Which of 9 crystals of space group Pm has a band gap of 4.972 eV, within 0.200 eV? To find out, I calculated the band gap of the candidates one at a time with GLLB-SC in GPAW 26.7.0. The calculations used crystal structures that had previously been relaxed with PBE.

Below is the mean atomic mass of every candidate, which did not need to be calculated:

| candidate | mean atomic mass (u) |
|---|---|
| HfSi5N8 | 30.8 |
| SiGeSnN4 | 39.4 |
| GaAl3N4 | 25.8 |
| Zn7HgS8 | 57.2 |
| Si3Ge | 39.2 |
| MgZn7O8 | 38.1 |
| Sn2Pb2Te2SeS | 127.3 |
| Cd3HgTe4 | 131.0 |
| Si3Ge2SnN8 | 32.9 |

Among crystals of space group Pm, a higher mean atomic mass has mostly gone together with a smaller band gap in earlier results, and this guided the search.

The first candidate was MgZn7O8, for which the band gap came out as 2.645 eV. As the value was too low, I moved to HfSi5N8, whose mean atomic mass of 30.8 u is lower. It gave 4.968 eV. This crystal is therefore the one sought, found after two runs.